The question is at which thickness of a film with (111) faces the work function of Al3Cu (Cu3Au type) reaches 4.00 eV, within 0.01 eV. I answered it with PBEsol calculations in VASP. The set of possible settings is fixed: 4.5, 6.7, 9 and 11.2 Å.

A first calculation at 9 Å returns 4.09 eV. That is too high, and one run does not show which way to go, so the second run is at 11.2 Å. It gives 4.01 eV. The value is acceptably close to 4.00 eV, so no further runs are needed.